There are 9 films with (001) faces that contain oxygen to choose from. We want a surface energy of 1.929 J/m², with a tolerance of 0.050 J/m². SevenNet 0.13.0 computes one candidate at a time with SevenNet-l3i5.

Each candidate's mean nearest-neighbour distance was calculated before. The values are listed here.

| candidate | crystal structure | film | mean nearest-neighbour distance (Å) |
|---|---|---|---|
| LaScO3(001) | Pnma | 11.3 Å | 2.1323 |
| SiO2(001) | P4_12_12 | 10.6 Å | 1.6011 |
| ZrGeO4(001) | I4_1/a | 10.5 Å | 1.8524 |
| TiO2(001) | C2/m | 12.5 Å | 1.8673 |
| Ga2Ge2O7(001) | C2/c | 4.6 Å | 1.7707 |
| Ta2O5(001) | C2/c | 8.0 Å | 1.8548 |
| Mg4VO5(001) | I4/m | 6.4 Å | 2.0945 |
| TiGeO4(001) | P-42_1m | 11.8 Å | 1.8631 |
| NaGdO2(001) | I4_1/amd | 8.0 Å | 2.2962 |

The choice rests on earlier results for films with (001) faces that contain oxygen. There, a larger mean nearest-neighbour distance mostly comes with a lower surface energy.

We start with Ta2O5(001). The result is 1.347 J/m². Too low. The next candidate needs a smaller mean nearest-neighbour distance. We take SiO2(001), at 1.6011 Å. The result is 1.900 J/m². This crystal fits. The search is complete after two runs.